Which of 10 films that contain magnesium reaches a surface energy of 0.476 J/m², within 0.060 J/m²? We answer by computing candidates in turn with PET-OMAD-S in UPET. Previous calculations provide the mean nearest-neighbour distance for all candidates. The table below collects them.

```json
[
  {"candidate": "SrMgCuSb2(11-20)", "crystal structure": "P3m1", "film": "6.7 Å", "mean nearest-neighbour distance (Å)": 2.73},
  {"candidate": "MgCd4Se4S(100)", "crystal structure": "Imm2", "film": "6.4 Å", "mean nearest-neighbour distance (Å)": 2.54},
  {"candidate": "SrMg(110)", "crystal structure": "CsCl type", "film": "8.9 Å", "mean nearest-neighbour distance (Å)": 3.50},
  {"candidate": "MgAg3(100)", "crystal structure": "I4/mmm", "film": "10.2 Å", "mean nearest-neighbour distance (Å)": 2.84},
  {"candidate": "MgCd2S3(010)", "crystal structure": "Imm2", "film": "12.2 Å", "mean nearest-neighbour distance (Å)": 2.45},
  {"candidate": "MgS2(11-20)", "crystal structure": "R-3m", "film": "15.9 Å", "mean nearest-neighbour distance (Å)": 2.24},
  {"candidate": "MgHfN2(110)", "crystal structure": "I-42d", "film": "5.1 Å", "mean nearest-neighbour distance (Å)": 2.00},
  {"candidate": "MgZn2Te3(100)", "crystal structure": "Imm2", "film": "10.9 Å", "mean nearest-neighbour distance (Å)": 2.63},
  {"candidate": "MgC2(001)", "crystal structure": "I4/mmm", "film": "16.9 Å", "mean nearest-neighbour distance (Å)": 1.57},
  {"candidate": "MgSiN2(110)", "crystal structure": "I-42d", "film": "6.5 Å", "mean nearest-neighbour distance (Å)": 1.78}
]
```

Earlier results for films that contain magnesium show that a larger mean nearest-neighbour distance mostly goes with a lower surface energy. This trend guides the choice of candidates.

We compute MgC2(001) first and obtain 1.062 J/m². The result is too high. We therefore pick a crystal with a larger mean nearest-neighbour distance: MgS2(11-20), at 2.24 Å. It gives 0.646 J/m². A linear estimate from the last two results suggests a mean nearest-neighbour distance near 2.51 Å. The closest remaining candidate is MgCd4Se4S(100), with 2.54 Å. Its result is 0.412 J/m². By a linear estimate, the target corresponds to a mean nearest-neighbour distance of about 2.46 Å. MgCd2S3(010), at 2.45 Å, is the nearest remaining choice. It yields 0.436 J/m². The search is complete after four runs, as this crystal meets the target within the tolerance.